A volume per atom of 11.29 Å³, within 0.03 Å³, was sought for ZrO2 (P4_2/nmc) by varying the biaxial strain in the (001) plane. All runs were performed with PET-OMAD-S in UPET. The settings available for the runs are limited to 0, +1.2, +2.4 and +3.6 %.

The calculation at +2.4 %, the first of the series, gave 11.51 Å³.

The result up to this point was too high. This, together with the fact that stretching a crystal usually gives it more volume, led to +1.2 % being calculated next, and 11.29 Å³ was obtained.

With this, the target was reached to within the tolerance after two runs in total.